# Searching among crystals of three elements for a chosen effective hole mass

The question is which of 13 crystals of three elements has an effective hole mass within 0.040 mₑ of 1.189 mₑ. Calculations with revPBE in FLEUR MaX-R8.1 are made for one candidate after another. The structures were not relaxed at the level used here. They were relaxed beforehand with PBEsol.

The band gap of each candidate is known from earlier calculations. The following table lists these values.

\begin{tabular}{lr}
\hline
candidate & band gap (eV) \\
\hline
NaLi5Sb2 (P3m1) & 0.7 \\
Mg4SnN4 (P-43m) & 0.7 \\
Zn2TeS (P3m1) & 0.4 \\
Ca4Te3S (Pm-3m) & 1.7 \\
Al4Sb3As (I-42m) & 1.1 \\
Sc3In2N5 (C2/m) & 1.6 \\
Ca2TeS (P4/mmm) & 1.8 \\
Al3As2P (Imm2) & 1.5 \\
CaZn2N2 (P-3m1) & 0.9 \\
Li4SeS (R-3m) & 3.1 \\
Al2AsP (R3m) & 1.4 \\
K4BrCl3 (Im-3m) & 5.1 \\
In6AsP5 (P3m1) & 0.5 \\
\hline
\end{tabular}

Within crystals of three elements, earlier results show a trend. Those whose band gap is larger mostly have an effective hole mass that is larger. This trend guides which candidate is taken next.

The search starts with NaLi5Sb2, which gives 0.440 mₑ.

A result that is too low calls for a larger band gap. The candidate Ca2TeS has 1.8 eV. It yields 0.352 mₑ.

The rule of thumb fails for Ca2TeS, whose result moved away from the target. The band gap does not determine everything. Being below the target, this calls for a candidate with a larger band gap. Li4SeS, at 3.1 eV, gives 0.649 mₑ.

Since the result is too low, K4BrCl3 is chosen next for its larger band gap of 5.1 eV. It yields 1.187 mₑ.

This value is within the tolerance. The search thus ends after four runs with this crystal.